## Pressure required for a given volume per atom in SiGeO4 (Cmmm)

Calculations with PBEsol in VASP 6.6.1 locate the pressure that brings the volume per atom of SiGeO4 (Cmmm) to 8.57 Å³, within 0.01 Å³. The computed data cover only the settings 0, 1.5, 3 and 6 GPa.

The first run, at 0 GPa, gives 8.62 Å³. The result is too high, and because pressure lowers the volume per atom, the correction points toward 1.5 GPa. The run there gives 8.57 Å³. The target is reached at 1.5 GPa, with 8.57 Å³, after two runs.